### How I found the biaxial strain in the (111) plane for a chosen minimum direct gap in ZnS (zinc blende)

I searched for the biaxial strain in the (111) plane at which the minimum direct gap of ZnS (zinc blende) comes to 2.371 eV, with a tolerance of 0.004 eV, running revPBE in Quantum ESPRESSO. The structures were relaxed beforehand with PBEsol, not with the method used for these values. Keep in mind that I can only compute at -1, -0.5, 0, +0.5 and +1 %.

At 0 % the first calculation gives 2.353 eV.

That falls short of the target. With only one run the direction is unknown, so I checked −0.5 %, which gives 2.362 eV.

A straight line through the last two runs reaches the target at about −1.00 %. The nearest setting I can use is −1 %, which gives 2.373 eV.

Since this is within the tolerance, I ended the search here.

I've put every run from above into the table below, in chronological order.

```
strain (%)	minimum direct gap (eV)
0	2.353
-0.5	2.362
-1	2.373
```